Among 11 crystals of space group P3m1, the aim is a maximum zone-centre phonon frequency without LO shift of 643.23 cm⁻¹ (tolerance 20.00 cm⁻¹). Candidates are calculated one by one using PET-MAD-S 1.6 in UPET. For all candidates, the mean atomic mass is available beforehand:

```
candidate    mean atomic mass (u)
Nb4CN3                       53.2
InB5Sb4As2                   67.1
Zn4TeSe2S                    72.4
Ga3In2BSb6                   98.3
Al5GeSn2                     55.6
Zr2TaSiC4                    54.9
AlGa4InAs6                   72.5
Mg3ZnHg2Te6                 108.8
AlGa2PN2                     37.6
Si2Sn3Pb3                   129.2
K2Sn2SbP                     78.1
```

Guided by earlier results for crystals of space group P3m1, in which the maximum zone-centre phonon frequency without LO shift is mostly lower where the mean atomic mass is higher, the search proceeds accordingly.

Starting with Zn4TeSe2S, we obtain a maximum zone-centre phonon frequency without LO shift of 304.14 cm⁻¹.

To raise the result, the search moves to a lower mean atomic mass with AlGa2PN2 (37.6 u), which gives 743.71 cm⁻¹.

A straight line through the last two results puts the target at a mean atomic mass of about 45.6 u. Of the remaining candidates, Nb4CN3 comes nearest (53.2 u) and gives 654.78 cm⁻¹.

No further candidates need to be examined, since this crystal meets the tolerance.